The search covers 10 crystals that contain indium, and ends when a candidate with a band gap of 2.1 eV, within 0.1 eV, is found. Each r2SCAN calculation is done in GPAW 26.7.0.

The candidates are listed below with their mean atomic mass, which is already known.

| candidate | structure | mean atomic mass (u) |
|---|---|---|
| Ga2InSb3 | I-4m2 | 103 |
| AlInO3 | P6_3/mmc | 38 |
| AlGaIn8Sb10 | Cm | 112 |
| In2Ge2O7 | Fd-3m | 44 |
| ScAl2In3N6 | P2/m | 44 |
| InBi | zinc blende | 162 |
| InAuSb | Amm2 | 145 |
| In2AuSb | F-43m | 137 |
| Al2GaInSb4 | P-4m2 | 91 |
| AlIn5As6 | Pmm2 | 88 |

For crystals that contain indium, previous results suggest that the band gap is mostly smaller when the mean atomic mass is higher, and the candidates are chosen with this in mind.

First, InAuSb is calculated: 0.0 eV. This is too low, so a crystal with a lower mean atomic mass is tried next: In2Ge2O7, whose mean atomic mass is 44 u. It gives 2.0 eV. This is the crystal that matches 2.1 eV, so the search finishes here.